For Cd2SeS (P3m1), the biaxial strain in the (0001) plane was sought at which the in-plane stress equals 0.90 GPa, within 0.09 GPa. The answer was obtained from PET-OMat-S+D3(BJ) calculations in UPET. Calculations are restricted to the settings -1, -0.5, +0.5 and +1 %, and no others can be run.

At -0.5 %, the first run gave -0.43 GPa. The run so far gave a value that is too low, and more stretching needs more tensile stress. This points towards +1 %, which was run next and gave 0.86 GPa. The target of 0.90 GPa is met within the tolerance, so no further runs were needed.